Selecting a crystal with a target minimum direct gap from crystals that contain sulfur

To identify a crystal with a minimum direct gap of 2.30 eV (tolerance 0.08 eV) among 14 crystals that contain sulfur, LDA calculations were run in CP2K for one candidate at a time. Prior to these calculations, the structures were relaxed with r2SCAN. The search was guided by the known mean atomic mass of each candidate, given in the table below.

| candidate | mean atomic mass (u) |
|---|---|
| TiSn3S8 (R-3m) | 55.04 |
| CdS (R3m) | 72.23 |
| Mg5Se2S3 (Cm) | 37.56 |
| ZrSnSe2S2 (P-4) | 72.00 |
| Cd6Te5S (P-4m2) | 112.04 |
| Zn5Se2S3 (Cm) | 58.10 |
| Zn5Te2Se2S (Imm2) | 77.21 |
| CaMg2ZnCd2S6 (Cm) | 47.60 |
| Zn5TeS4 (I-4m2) | 58.27 |
| Zn6TeSe3S2 (Pm) | 68.41 |
| CdPbSeS (R3m) | 107.66 |
| Cd6TeS5 (C2) | 80.20 |
| Mg6TeS5 (C2) | 36.14 |
| LaCuSO (P4/nmm) | 62.63 |

Candidates were selected using the trend found earlier for crystals that contain sulfur: a higher mean atomic mass mostly came with a smaller minimum direct gap. A first calculation for Cd6Te5S yielded a minimum direct gap of 0.41 eV. The value was below the target. A crystal with a lower mean atomic mass, CaMg2ZnCd2S6 at 47.60 u, was calculated next and yielded 1.81 eV. The next candidate, Mg6TeS5, was chosen for its lower mean atomic mass of 36.14 u, because the previous value was too low. It gave 2.33 eV. This matched the target of 2.30 eV within the tolerance, so this crystal was the one being looked for.